# Finding the share of Ti replaced by Zr at which Ti2CN (Pmmm) has the lattice parameter c we want

Here is the question. At which share of Ti replaced by Zr does the lattice parameter c of Ti2CN (Pmmm) reach 9.203 Å, within 0.007 Å? We answer it with PET-MAD-S 1.6 calculations in UPET. The catch is that runs exist for 0, 4.17, 8.33 and 16.67 % and for nothing in between.

Start with 16.67 %. The value comes out at 9.270 Å.
With the extreme setting yielding an excessive value in the first run, the remaining candidates all lie on a single side. The subsequent calculation at 8.33 % returns 9.200 Å.
That result falls inside the tolerance. The search ends here, with two runs in total.
If we interpolate between the runs, we get about 8.69 % for exactly 9.203 Å.